Search over share of N replaced by P for the target lattice parameter c of AlN (wurtzite)

For AlN (wurtzite), the share of N replaced by P is varied until the lattice parameter c equals 5.205 Å within 0.070 Å. Each run is a PBEsol calculation in VASP. The set of permitted settings is 0, 16.7, 66.7, 83.3 and 100 %. Runs outside this set are not possible.

The first run, at 0 %, gives 4.984 Å.

First run at an extreme setting: value too low. Remaining settings are all on one side. Next run: 66.7 %, result 5.805 Å.

Drawing a straight line through the last two points puts the target near 18 %. The run at 16.7 %, the closest available setting, gives 5.170 Å.

This is within tolerance of the target, and the search ends.